## Selection of a crystal with a target density from crystals of space group I-42m

Among 8 crystals of space group I-42m, a crystal is sought whose density equals 7.655 g/cm³ to within 0.100 g/cm³. Candidates are calculated one after the other with vdW-DF-C09 in SIESTA 5.4.2.

The mean atomic mass of each candidate is already known and is listed below.

| candidate | mean atomic mass (u) |
|---|---|
| BaNa2SiSe4 | 66 |
| BaNa2SiS4 | 42 |
| Ag2HgSnSe4 | 106 |
| KLaNb2O6 | 46 |
| AgIO4 | 50 |
| BaNa2SiTe4 | 90 |
| Au2HgSnSe4 | 129 |
| KNb2BiO6 | 53 |

The choice is guided by earlier results for crystals of space group I-42m, in which those with a higher mean atomic mass mostly also have a higher density.

The first candidate is BaNa2SiS4, whose density comes out as 2.926 g/cm³. As the value falls short of the target, the next candidate is chosen with a higher mean atomic mass. This is Au2HgSnSe4 (129 u), which yields 7.680 g/cm³. This identifies the crystal sought, after two runs.